We want the biaxial strain in the (111) plane at which the volume per atom of K2NaAlF6 (Fm-3m) reaches 13.424 Å³, within 0.020 Å³, and we find it with MACE-MPA-0+D3(BJ) calculations in MACE. The settings we can actually compute are -0.75, 0, +0.75 and +1.5 %, and that is the full list.

The first run, at 0 %, gives 13.576 Å³. Right now we are too high. Here the physics helps: stretching a crystal usually gives it more volume. That points us to −0.75 %, which gives 13.436 Å³. This one lands close enough to 13.424 Å³, inside the tolerance, and the search ends.